### Y2TaNbO8 (Immm): finding the pressure that gives the wanted density

I wanted the pressure at which Y2TaNbO8 (Immm) has a density of 5.92 g/cm³, to within 0.03 g/cm³. To find it, I ran PET-OMat-S in UPET 0.3.1. The only settings available for runs are 0, 5, 10 and 20 GPa.

Starting at 5 GPa, I get 6.07 g/cm³. The result so far is too high. Since pressure raises the density, I moved to 0 GPa, which gives 5.90 g/cm³. This lies within the tolerance, which ends the search after two runs. Interpolated between runs, 5.92 g/cm³ falls at roughly 0.59 GPa.